### Finding the strain along [111] under uniaxial stress at which MgSe (rock salt) attains a chosen minimum direct gap

The aim here is to find at which strain along [111] under uniaxial stress the minimum direct gap of MgSe (rock salt) comes to 4.93 eV, within 0.01 eV. I answer this with TASK calculations in GPAW. The crystal structures were relaxed beforehand with r2SCAN. Calculations can be carried out only at the following settings: -4.5, -3, -1.5 and 0 %.

The initial calculation at 0 % resulted in 5.10 eV. Starting from an extreme setting gave a value that was too high. With every remaining setting on one side, -1.5 % was tried next, and the result was 5.03 eV. A linear estimate from the last two runs places the target near -3.6 %. I therefore ran at -3 %, the closest setting available, and obtained 4.93 eV. The result agrees with the target within the tolerance, and the search was complete after three runs.